For YScTa2O8 (P2), which strain along [010] under uniaxial stress brings the transverse strain to 0.20 %, give or take 0.04 %? We find out by running MACE-MPA-0 in MACE. Only the settings -1.6, -0.8, +0.8 and +1.6 % can actually be computed here.

The first run, at -1.6 %, gives 0.38 %. We are too high at the moment. Recall that a crystal that is stretched in one direction usually shrinks across it. Following that, we try +0.8 % next, which gives -0.21 %. The last two runs, joined by a straight line, point to roughly -0.87 %. We take -0.8 %, the nearest option, which gives 0.20 %. This lands close enough to 0.20 %, and we stop.

The table below lists all the runs described above, in the order they were made.

```
strain (%)  transverse strain (%)
-1.6                         0.38
0.8                         -0.21
-0.8                         0.20
```